Finding the biaxial strain in the (0001) plane that gives BN (P-6m2) a target band gap

The question is at which biaxial strain in the (0001) plane the band gap of BN (P-6m2) reaches 3.97 eV, within 0.02 eV. I answered it with GFN1-xTB calculations in tblite. My runs are limited to -3, -1.5, 0, +1.5 and +3 %, with nothing in between.

I started at -1.5 % and got 4.09 eV.

This is above the target, but one run isn't enough to know where to go, so the second run was at +1.5 %, giving 3.85 eV.

A straight line through the last two runs reaches the target at about 0.0 %. The nearest setting I can use is 0 %, which gives 3.97 eV.

That is within the tolerance, so I stopped there.